Using Quantum ESPRESSO with PBEsol, we vary the strain along [010] under uniaxial stress for SrZrO3 (Pnma) until its mean nearest-neighbour distance comes to 2.1626 Å, within 0.0008 Å. We can run the calculation at -1.5, -0.75, 0, +0.75 and +1.5 %, but not at any other setting.

Starting from 0 %, the calculation returns 2.1732 Å. So far the result is too high. It is known that stretching a crystal usually moves its atoms apart. This points to -0.75 % as the next setting, which yields 2.1680 Å. A straight line through the last two runs reaches the target at about -1.53 %. The nearest available setting is -1.5 %, which gives 2.1629 Å. The result is close enough to 2.1626 Å, and no further runs are needed.